Lattice parameter c of HfO2 (P4_2/nmc) as a function of pressure

Calculations with PBE in VASP 6.6.1 are used to locate the pressure at which the lattice parameter c of HfO2 (P4_2/nmc) equals 5.168 Å to within 0.005 Å. Runs are available only at 0, 2, 4 and 8 GPa.

We begin at 2 GPa and obtain 5.199 Å.

The current value is too high, and pressure usually shortens the lattice parameters. This points to 4 GPa as the next setting. It gives 5.171 Å.

This meets the target of 5.168 Å within the allowed deviation. No further runs are needed.